Task: among 15 crystals that contain bromine, find one whose band gap is 0.586 eV, within 0.070 eV. The band gap comes from PBEsol calculations in PySCF, done one at a time. The crystal structures were relaxed beforehand with r2SCAN.

The candidates and their known mean atomic masses are as follows.

```
candidate                   mean atomic mass (u)
CsHgIBr2 (P4/mmm)                            124
Cs3P2BrCl8 (C2/m)                             59
CsGeBr3 (cubic perovskite)                    89
RbBr (rock salt)                              83
CsSnI2Br (P4/mmm)                            117
Cs3P2Br7Cl2 (Cm)                              78
Cs3P2Br4Cl5 (P1)                              68
CsPbI2Br (P4/mmm)                            135
CsAg2Br3 (Cmcm)                               98
Cs2SnBr6 (Fm-3m)                              96
CsAg2Br2Cl (Ama2)                             91
Cs2PtBr6 (Fm-3m)                             104
CsAuBr3 (I4/mmm)                             114
CsGeIBr2 (P4/mmm)                             98
Cs2TeBr6 (Fm-3m)                              97
```

Earlier results for crystals that contain bromine show that those with a higher mean atomic mass mostly have a smaller band gap. This guides the choice of the next candidate. The search starts with Cs2SnBr6, which gives 1.338 eV. The value lies above the target, so the next candidate needs a higher mean atomic mass. CsAuBr3, with 114 u, gives 0.559 eV. That settles it: this is the crystal that was looked for.